## Finding the biaxial strain in the (100) plane at which ZnAg6Sn (Pmm2) reaches a target density

Calculations with PET-OMAD-S in UPET are used to find the biaxial strain in the (100) plane at which the density of ZnAg6Sn (Pmm2) equals 10.406 g/cm³ to within 0.030 g/cm³. Only the settings -2.4, -1.2, 0, +1.2 and +2.4 % were available for the runs.

At 0 %, the first run yields 10.140 g/cm³. It is known that stretching a crystal usually lowers its density. With the present value too low, the next run therefore uses -2.4 %, which yields 10.407 g/cm³. Since this result is close enough to the target of 10.406 g/cm³, the search ends.